The aim was to identify which of 14 crystals of four elements had a volume per atom of 21.04 Å³ within 0.60 Å³. Candidates were calculated one after the other with rVV10 in the unnamed code.

The mean atomic mass, already known for every candidate, is listed in the following table.

| candidate | mean atomic mass (u) |
|---|---|
| Ge2Pb2Te3Se3 (Cm) | 117.9 |
| Ge2Sn2Te3S3 (P2_1) | 86.2 |
| Nb2Si3Sn2C3 (P3m1) | 54.4 |
| InGeSbS4 (R3m) | 62.5 |
| Ge4TeSeS2 (Pm) | 70.2 |
| PdWSe2S2 (Cm) | 85.4 |
| Al2B4SbN5 (Cm) | 24.1 |
| YAlBN3 (P-3m1) | 28.1 |
| TaSi4Ge2C3 (P3m1) | 47.5 |
| NbPb2SbO6 (Pmm2) | 72.5 |
| SnH9C3I (P2_1/m) | 20.8 |
| VGe2SbS5 (P3m1) | 53.1 |
| ZrSi4Ge2C3 (P3m1) | 38.5 |
| TiSn2Te2S4 (C2/m) | 74.3 |

Among crystals of four elements, a higher mean atomic mass had mostly gone with a larger volume per atom in earlier results, and this was used to select the next candidate.

1. First, 23.52 Å³ was obtained for InGeSbS4.
2. Since the value exceeded the target, the next candidate was chosen with a lower mean atomic mass. The calculation for VGe2SbS5 (53.1 u) yielded 21.24 Å³.

The search among crystals ended here, as this candidate matched the target within the tolerance.